The task: find one of 9 films that contain titanium whose ionisation energy is 8.16 eV, within 0.04 eV. We calculate candidates one by one with LDA in CP2K. We already know the mean nearest-neighbour distance of every candidate from earlier calculations. Here they are.

| candidate | crystal structure | film | mean nearest-neighbour distance (Å) |
|---|---|---|---|
| Ti3SeO5(001) | – | 14 Å, Se at the surface | 1.876 |
| KLaTi2O6(100) | I-42m | 10.9 Å | 1.978 |
| Ti2SeO3(001) | – | 9 Å, Se at the surface | 1.905 |
| Ti3Sn3Se2S10(110) | – | 8 Å, Se at the surface | 2.383 |
| TiSnS4(110) | Imma | 7.5 Å | 2.362 |
| Ti3Sn3Te2S10(110) | – | 8 Å, Te at the surface | 2.399 |
| TiSiO4(100) | Cmmm | 6.3 Å | 1.740 |
| ZrTiO4(001) | P2/c | 7.7 Å | 1.917 |
| Ti2C(001) | Fd-3m | 4.3 Å | 2.061 |

Earlier results for films that contain titanium show that those with a larger mean nearest-neighbour distance mostly have a lower ionisation energy. We use this to guide the choice.

The search begins with Ti2SeO3(001), at an ionisation energy of 6.65 eV.

Below the target. Next comes TiSiO4(100), with a smaller mean nearest-neighbour distance of 1.740 Å. It gives 8.14 eV.

This is the crystal we are looking for, so the search ends.